The aim is to find, among 16 crystals of four elements, one with a band gap of 1.890 eV (tolerance 0.100 eV). Candidates are calculated one by one using PBE in CP2K 2026.2. Before these calculations, all geometries had been optimised using PBEsol.

The candidates and their previously known mean atomic mass are listed here.

```
candidate   structure  mean atomic mass (u)
BaZrPI            R3m                  96.6
FeNiPdRh         Pmmm                  81.0
Sr2CaTi3O9     P4/mmm                  33.5
YScAlN3          P2/c                  33.8
KCrAs2O7           C2                  32.1
BaSnP2O8         C2/m                  37.2
Ru2SnPb3O9     P4/mmm                  72.4
HfCrAgS4         P2/m                  66.7
SrZrAl2O6         R32                  32.9
Co2IrRuSi8       Pmmm                  53.0
In3Ag3SnSb       Pmm2                 113.6
GePbTeS           R3m                 109.9
ZrHfTa2O8          Pm                  63.3
BaSrMn2O5        Pmmm                  46.1
SrCa2Ti3O9       Amm2                  30.4
FeTeO4F          C2/c                  38.1
```

Earlier work on crystals of four elements suggests that their mean atomic masses and band gaps mostly move in opposite directions, a higher mean atomic mass going with a smaller band gap. That guided the selection here. The first candidate is Co2IrRuSi8, with a band gap of 0.000 eV. With the result too low, the next choice is SrCa2Ti3O9, which has a lower mean atomic mass (30.4 u). The calculation gives 2.103 eV. Draw a straight line through the last two results. It reaches the target near a mean atomic mass of 32.7 u. The closest remaining candidate is SrZrAl2O6 (32.9 u), and it gives 3.671 eV. The rule of thumb fails for SrZrAl2O6: its result is further from the target than before. Mean atomic mass therefore cannot be the only factor, and the search continues. To bring the value down, a candidate with a higher mean atomic mass is needed. BaSrMn2O5, whose mean atomic mass is 46.1 u, gives 0.000 eV. Taking the last two results as points on a straight line places the target at a mean atomic mass near 39.3 u. With 38.1 u, FeTeO4F is the nearest remaining candidate. It gives 0.219 eV. Too low. Moving to a lower mean atomic mass, the search takes Sr2CaTi3O9, at 33.5 u, which returns 1.841 eV. The search ends with this crystal, whose result is within the tolerance.